## Search over pressure for a target lattice parameter c in AlB3N4 (Pmm2)

At which pressure does the lattice parameter c of AlB3N4 (Pmm2) come to 4.6435 Å, within 0.0008 Å? This is determined by calculations with LDA in CP2K. Calculations are restricted to the settings 0, 1, 2, 3 and 4 GPa.

At 0 GPa, the first calculation yields 4.6553 Å.

Status: the value is too high. It is known that pressure usually shortens the lattice parameters. Setting 2 GPa lies on the side this indicates, and its result is 4.6472 Å.

A straight line through the two latest points meets the target near 2.9 GPa, so 3 GPa is chosen. Result: 4.6434 Å.

This agrees with the target within tolerance, which ends the search.